**The strain normal to the plane of VPtTe4 (P2/m) as a function of biaxial strain in the (100) plane**

We want to find the biaxial strain in the (100) plane at which the strain normal to the plane of VPtTe4 (P2/m) comes to −3.547 %, to within 0.400 %, and use PBE+D3(BJ) calculations in GPAW for this purpose. It is worth keeping in mind that the runs are limited to a fixed set of settings, namely -3, -1.5, +1.5 and +3 %.

Our first run is at −3 %. It gives 4.048 %. As a crystal that is stretched in a plane usually gets thinner across it, and the present value is too high, the search moves towards +1.5 %. With this setting we obtain −1.714 %.

A straight line through the last two runs reaches the target at about +2.9 %. The nearest setting available is +3 %, which gives −3.384 %. Since this lies within the tolerance, no further runs are needed. In total the search took three runs.